The question was at which biaxial strain in the (11-20) plane the strain normal to the plane of MoP (WC type) comes to 0.8 %, within 0.2 %. I answered it by calculations with PBEsol in SIESTA. Runs are possible only at the following settings: -2, -1, +1 and +2 %.

The starting point was +1 %, where the result was −0.8 %. With the result too low, I relied on the fact that a crystal that is stretched in a plane usually gets thinner across it. That points towards −1 %, which gave 0.9 %. As this is within the tolerance, no further runs were needed. The search took two runs in total. If one interpolates between the runs, a value of exactly 0.8 % corresponds to about −0.88 %.